**Locating the biaxial strain in the (001) plane at which Ga2InP3 (Imm2) reaches the wanted minimum direct gap**

This search fixes the biaxial strain in the (001) plane for which Ga2InP3 (Imm2) reaches a minimum direct gap of 1.33 eV, give or take 0.01 eV. Calculations: PBE, Quantum ESPRESSO 7.5. We take structures that were relaxed beforehand with PBEsol, not with the method of these calculations. The only settings we can calculate are -2, -1, 0, +1 and +2 %.

We start at 0 % and get 1.29 eV. The result lies below the target. To find out which way to go, we run at +2 % and get 1.12 eV.

The last change takes us further off. A run at −1 %, on the other side, yields 1.32 eV. This is within the tolerance, so the search stops here.